The aim is a band gap of 1.058 eV for CsPt2Se3 (R-3m), within 0.004 eV. The biaxial strain in the (0001) plane required is searched for with PBE in GPAW. Calculations are available for -0.5, 0, +0.5 and +1 % only.

At 0 %, the first run yields 1.025 eV. The value is too low. Since one run does not show which way to go, a second run is made at +1 %, giving 0.967 eV. A straight line through the last two runs reaches the target at about -0.57 %. The nearest available setting, -0.5 %, gives 1.056 eV. The target of 1.058 eV is met within the tolerance, and the search is stopped.